**Target density of Zr2Nb3C2N3 (R3m) and the pressure that yields it**

Calculations with PBEsol in VASP determine at which pressure the density of Zr2Nb3C2N3 (R3m) comes to 7.94 g/cm³ within 0.01 g/cm³. The available settings are limited to 0, 3, 6 and 12 GPa.

The search begins at 0 GPa, which gives 7.78 g/cm³. So far the result is too low. From physics, pressure raises the density. This points to 6 GPa, and the run gives 7.93 g/cm³. This meets the target: at 6 GPa, the value is 7.93 g/cm³, after two runs in total.